**Tuning the lattice parameter a of CaAgP (P-62m) by share of P replaced by As**

The question for this entry: at which share of P replaced by As does the lattice parameter a of CaAgP (P-62m) reach 7.0141 Å, within 0.0100 Å? We answer it with PBEsol calculations in VASP 6.6.1. The setup allows runs at 0, 33.3, 66.7, 83.3 and 100 % and at nothing in between.

Starting point: 100 %, which gives 7.1042 Å. With the first run at an end of the range and its value too high, there is just one side left to search. Next in line is 83.3 %, giving 7.0733 Å. A straight line through the last two runs reaches the target at about 51 %. The nearest setting we can use is 66.7 %, and it gives 7.0410 Å. Going further in the same direction, we run at 33.3 % and obtain 6.9884 Å. We stop here with no setting that works. The results for 33.3 % and 66.7 % lie on either side of 7.0141 Å, and these two settings are next to each other, so there is nothing in between to try. Neither is within the tolerance. The closest is 33.3 %, giving 6.9884 Å, and a straight line between the two results crosses the target at about 50 %.